# Choosing pressure to set the lattice parameter c of InCuTe2 (I-42d)

Question: what pressure gives InCuTe2 (I-42d) a lattice parameter c of 12.282 Å, within 0.020 Å? The runs below use PBEsol as implemented in Quantum ESPRESSO. The settings I can compute are limited to 0, 1.5, 3 and 6 GPa.

I start at 0 GPa and obtain 12.408 Å. So far the result is too high. Because pressure usually shortens the lattice parameters, the next run used 3 GPa. It gives 12.185 Å. From a straight line through the last two points, the target lies at roughly 1.7 GPa. I use 1.5 GPa and get 12.285 Å. This result lies within the tolerance of the target, and I stop after three runs.